This part looks for a crystal among 13 crystals of three elements whose mean nearest-neighbour distance is 2.121 Å, with a tolerance of 0.040 Å. Candidates are calculated one after the other with PBEsol, using SIESTA 5.4.2. The table below lists the known mean atomic mass for each of the candidates.

```
candidate     structure  mean atomic mass (u)
Zr4HfN5          I4/mmm                    61
MgCdGe     half-Heusler                    70
Sr2FeH6           Fm-3m                    26
TiCr3N4           Pm-3m                    32
YPdSb      half-Heusler                   106
Bi2SeO2          I4/mmm                   106
ZnSn3O4             P-1                    61
CuPbH4           P4/mmm                    46
CaZn3O4            R-3m                    38
Mg5HgO6          P4/mmm                    35
In2Pd2Bi           P3m1                   130
VWO5             Pmn2_1                    45
TiTa5Ru6           P2/m                   130
```

Among crystals of three elements, a higher mean atomic mass has mostly been found together with a larger mean nearest-neighbour distance in earlier results, so this helped decide which candidate to try next.

1. Bi2SeO2 is calculated first, with a result of 2.530 Å.
2. The value is too high. The next choice is therefore Zr4HfN5, which has a lower mean atomic mass of 61 u, and its result is 2.265 Å.
3. A linear estimate points to a mean atomic mass of about 37 u. Among the remaining crystals, CaZn3O4 is closest (38 u). For it, 2.172 Å is found.
4. Since the result is above the target, a crystal with a lower mean atomic mass is chosen next. This is TiCr3N4, whose mean atomic mass is 32 u, and it gives 2.067 Å.
5. The value is too low. The next choice is therefore Mg5HgO6, which has a higher mean atomic mass of 35 u, and its result is 2.102 Å.

The result is within the tolerance, which means this crystal is the answer, found after five runs.